# How we set the mean nearest-neighbour distance of BaTiO3 (R3m) by changing the pressure

What we set out to find was the pressure that brought the mean nearest-neighbour distance of BaTiO3 (R3m) to 2.079 Å within 0.002 Å, using PBEsol calculations in GPAW 26.7.0. Only the settings 0, 4, 8 and 16 GPa are admissible for the calculations.

We started at 16 GPa and got 2.102 Å. That first run, at the outermost setting, gave a value that was too high. Nothing lay past it, so we went the other way to 8 GPa, and the result was 2.100 Å. The direction was right, but we had not gone far enough. We continued to 0 GPa, which came out at 2.068 Å. Joining the last two results with a straight line pointed to about 2.8 GPa for the target. The run at 4 GPa, the nearest available setting, gave 2.079 Å. So we had hit the target within the tolerance and stopped.